Exercise: at which pressure does the minimum direct gap of GeO2 (rutile) reach 1.515 eV, within 0.030 eV? We answer this with calculations using LDA in Elk. The structures used here come from an earlier relaxation with PBEsol. The allowed settings are 0, 3, 6, 9 and 12 GPa. We cannot run a calculation at any other setting.

The first setting is 6 GPa. The value there is 1.798 eV. This is too high. One run does not show which way to go. So a second run is made at 12 GPa. It gives 2.086 eV. The last two runs define a straight line. On it, the target lies at roughly 0.1 GPa. The closest setting we can use is 0 GPa, which gives 1.496 eV. That is within the tolerance, and no further run is needed.